### Cu3TeS3Cl (R3m): minimum direct gap as a function of biaxial strain in the (10-10) plane

The aim was to find the biaxial strain in the (10-10) plane at which the minimum direct gap of Cu3TeS3Cl (R3m) reached 0.91 eV, within 0.01 eV. This was determined by calculations with PBE in VASP. Runs were possible only at the following settings: -2.4, -1.6, -0.8 and 0 %.

Starting at −1.6 %, the calculation gave a value of 0.86 eV. Being too low, the result called for a second run, since one run alone did not indicate the direction. At −2.4 %, the value was 0.79 eV.

From a linear estimate based on the last two runs, the target was expected at about −1.03 %. The next run, at −0.8 %, gave 0.91 eV. The search was completed at −0.8 %, where the value of 0.91 eV met the target.

Every run mentioned above appears in the following table, arranged in the order of execution.

<table>
<tr><th>strain (%)</th><th>minimum direct gap (eV)</th></tr>
<tr><td>−1.6</td><td>0.86</td></tr>
<tr><td>−2.4</td><td>0.79</td></tr>
<tr><td>−0.8</td><td>0.91</td></tr>
</table>